## Finding the biaxial strain in its plane that gives WMoS4 (single layer) a chosen electron affinity

For WMoS4 (single layer), which biaxial strain in its plane gives an electron affinity of 4.186 eV, within 0.020 eV? We answer this with calculations in GPAW, using r2SCAN. The choice of settings is limited to -1, -0.5, 0, +0.5 and +1 %, and no further values can be calculated.

We begin at 0 %, which gives 4.276 eV.

Too high, then. Since one run alone does not indicate the direction, we make a second at -0.5 % and obtain 4.190 eV. The value lies inside the tolerance, so the search finishes with two runs.